# Adjusting biaxial strain in the (100) plane to reach a target volume per atom in ZrSiTe (P4/nmm)

At which biaxial strain in the (100) plane does the volume per atom of ZrSiTe (P4/nmm) reach 20.26 Å³, within 0.02 Å³? Calculations with PET-OMat-S+D3(BJ) in UPET answer the question. Calculations are available only at -0.5, 0, +0.5 and +1 %.

The calculation at +1 %, the first in the series, gives 20.54 Å³.

The value found up to this point is too high. Stretching a crystal usually gives it more volume, so the search moves to 0 %, where the result is 20.26 Å³. That is close enough to the target of 20.26 Å³, and the search stops here.